Among 11 crystals of 5 elements, we are looking for one whose band gap is 1.63 eV, to within 0.20 eV. Each candidate is calculated in turn with HSE06 in VASP 6.6.1. The structures used here come from an earlier relaxation with PBEsol. We already know the mean atomic mass of all candidates, as the following table shows.

```json
[
  {"candidate": "K2Li8TaNbO10", "structure": "P1", "mean atomic mass (u)": 25.8},
  {"candidate": "Zr2HfSi2PbO12", "structure": "C2", "mean atomic mass (u)": 45.3},
  {"candidate": "Na4AgAu3Te2Se2", "structure": "Fmm2", "mean atomic mass (u)": 100.3},
  {"candidate": "CdHgPb6Te6Se2", "structure": "Imm2", "mean atomic mass (u)": 155.0},
  {"candidate": "MnCdCu4Si2Se8", "structure": "Pm", "mean atomic mass (u)": 69.3},
  {"candidate": "HfCdCuSnO6", "structure": "R3", "mean atomic mass (u)": 56.9},
  {"candidate": "Sr4Sc2TaNbO12", "structure": "I4/mmm", "mean atomic mass (u)": 45.3},
  {"candidate": "CdCuAgGeTe4", "structure": "C2", "mean atomic mass (u)": 108.4},
  {"candidate": "Na2InH4ClO4", "structure": "P4/nmm", "mean atomic mass (u)": 22.0},
  {"candidate": "Ba4ZrHfTi2O12", "structure": "I4/mmm", "mean atomic mass (u)": 55.3},
  {"candidate": "PdPtTeSeS2", "structure": "P1", "mean atomic mass (u)": 95.4}
]
```

Earlier results for crystals of 5 elements show that those with a higher mean atomic mass mostly have a smaller band gap. We use this to guide the choice among the candidates.

Starting with Na4AgAu3Te2Se2, we find a band gap of 0.31 eV. That is too low, so next we take a crystal with a lower mean atomic mass: MnCdCu4Si2Se8, whose mean atomic mass is 69.3 u. It gives 1.75 eV. This crystal matches the target of 1.63 eV, so the search ends after two runs.